**Search for the biaxial strain in the (100) plane that gives Sr2ZrNbO6 (I4/m) a target volume per atom**

The search concerns Sr2ZrNbO6 (I4/m): which biaxial strain in the (100) plane gives a volume per atom of 13.960 Å³, within 0.040 Å³? It is carried out with PBE in VASP 6.6.1. The available settings are limited to -2.4, -1.2, 0, +1.2 and +2.4 %.

The search begins at 0 %, which gives 13.785 Å³. So far the result is too low. It is known that stretching a crystal usually gives it more volume. The next setting was therefore +1.2 %, which gave 13.978 Å³.

This is within the tolerance of the target, and the search ends. Interpolation between runs puts exactly 13.960 Å³ at about +1.09 %.